The strain along [100] under uniaxial stress at which the uniaxial stress of Al2GaInN4 (I-4) reaches −3.603 GPa, within 0.400 GPa, was sought by calculations at the r2SCAN+D3(BJ)-ATM level with the unnamed plane-wave code. Only the settings -2.4, -1.2, +1.2 and +2.4 % can be used for the runs.

At +2.4 %, a value of 4.225 GPa was obtained in the first run. A value that is too high has been obtained up to this point. Since more stretching needs more tensile stress, the setting −1.2 % is selected next, and the result is −1.885 GPa. Drawing a straight line through the last two points yields about −2.2 % for the target. The next run was therefore performed at −2.4 %, giving −3.616 GPa. The tolerance is met, and the search is concluded with three runs in total.